Using PBEsol+SOC in VASP, we searched among 8 crystals that contain antimony for one whose band gap is 0.23 eV, allowing a deviation of 0.02 eV, and calculated the candidates one by one.

The volume per atom of each candidate is known from earlier calculations and is listed in the table below.

```
candidate     structure  volume per atom (Å³)
ScPdSb     half-Heusler                 20.78
Ni3Sb          P6_3/mmc                 12.46
ScPtSb     half-Heusler                 20.94
AlSb        zinc blende                 29.35
Al2SbAs           P-4m2                 26.01
Mo2SbAs           P-6m2                 17.44
ScNiSb     half-Heusler                 18.33
PtSb          NiAs type                 20.55
```

Earlier results for crystals that contain antimony show that those with a larger volume per atom mostly also have a larger band gap, and this was used to guide the choice of candidates. The first candidate was Ni3Sb, whose band gap came out as 0.00 eV. This is too low, so we turned next to a crystal with a larger volume per atom, namely ScNiSb, whose volume per atom is 18.33 Å³. It gave 0.23 eV. That matches the target of 0.23 eV, and the search was complete.